# Search over biaxial strain in the (001) plane for a target density in TaAs (I4_1md)

The question for this part of the work was at what biaxial strain in the (001) plane the density of TaAs (I4_1md) comes to 12.488 g/cm³, within 0.010 g/cm³. We answered it with PBEsol calculations in VASP. Our runs are restricted to -1, -0.5, 0, +0.5 and +1 %, which means any answer must come from among these points.

Our starting point was +0.5 %, where the calculation gave 12.386 g/cm³. Since stretching a crystal usually lowers its density, and the value found so far was too low, the search shifted to 0 %, where the result was 12.436 g/cm³.

A straight line through the last two runs reaches the target at about -0.52 %. The nearest available setting is -0.5 %, and the run there gave 12.489 g/cm³. That is close enough to the target of 12.488 g/cm³, and no further runs were needed.